Sought: the biaxial strain in the (0001) plane that gives W2Mo2Se7S (P3m1) a mean nearest-neighbour distance of 2.5250 Å, within 0.0005 Å. All runs were made with GFN1-xTB in tblite. No settings other than -1.5, -1, -0.5 and 0 % were considered in the calculations.

The search is started at 0 %, where 2.5283 Å is obtained. The next run used -0.5 %, which gave 2.5248 Å. This setting was chosen on the side indicated by physics, since stretching a crystal usually moves its atoms apart and the preceding value was too high.

The target 2.5250 Å is thereby reached within the tolerance, and no further runs were made. By interpolation between the runs, a value of exactly 2.5250 Å corresponds to about -0.471 %.